# KNaVF6 (F-43m): adjusting biaxial strain in the (001) plane to reach a given density

The task in this entry is to find the biaxial strain in the (001) plane at which the density of KNaVF6 (F-43m) comes to 2.800 g/cm³, with a tolerance of 0.008 g/cm³. I use PBEsol in GPAW. The available settings are limited to -2, -1, 0, +1 and +2 %. No other settings can be run.

At 0 % the result is 2.709 g/cm³.
The value so far is too low. Since stretching a crystal usually lowers its density, I move to -1 %, which gives 2.752 g/cm³.
A linear estimate from the last two runs puts the target near -2.1 %. I run at -2 %, the closest available setting, and get 2.795 g/cm³.
This result lies close enough to 2.800 g/cm³, and the search ends after three runs.